### Finding the biaxial strain in the (0001) plane at which TiSiC2 (P6_3mc) reaches a target minimum direct gap

The task is to find the biaxial strain in the (0001) plane at which TiSiC2 (P6_3mc) has a minimum direct gap of 0.76 eV, to within 0.02 eV. Calculations with PBE, performed in VASP 6.6.1, provide the answer. Calculations can be carried out only at the following settings: -2, -1, 0, +1 and +2 %.

A first calculation is made at 0 %. The result is 1.03 eV. The result exceeds the target. With only one run, the direction is not yet known, so +2 % is tried next, giving 1.08 eV. The value moved away from the target. The search therefore turns to −1 %, on the other side, which gives 0.90 eV. Since the previous step did not go far enough, the search continues at −2 %, with the result 0.77 eV. Since this is within the tolerance, the search is complete.